### Selecting from crystals that contain selenium by minimum direct gap

We look for a crystal among 9 crystals that contain selenium with a minimum direct gap of 1.3 eV, to within 0.1 eV. Each candidate is calculated separately, using HSE03 in VASP. All structures were first relaxed with PBE and then used as they were.

Each candidate's mean atomic mass is known in advance. The values are:

| candidate | structure | mean atomic mass (u) |
|---|---|---|
| Zn2TeSe | R3m | 84 |
| CdPbSe2 | P3m1 | 119 |
| TaBiSe4 | I4_1/a | 118 |
| Li3PSe2S2 | Fmm2 | 34 |
| Cd3Te2Se | Imm2 | 112 |
| Au4SeS | Amm2 | 150 |
| CdSe | zinc blende | 96 |
| Zn3Te2Se | Imm2 | 88 |
| ZnHgTeSe | R3m | 118 |

The search is guided by a trend seen in earlier results for crystals that contain selenium. Those with a higher mean atomic mass mostly have a smaller minimum direct gap. Our first calculation, for ZnHgTeSe, gives a minimum direct gap of 0.3 eV. Since the value is too low, we pick Zn2TeSe, whose mean atomic mass is lower at 84 u. The calculation gives 1.3 eV. This crystal therefore meets the target of 1.3 eV, and the search is complete after two runs.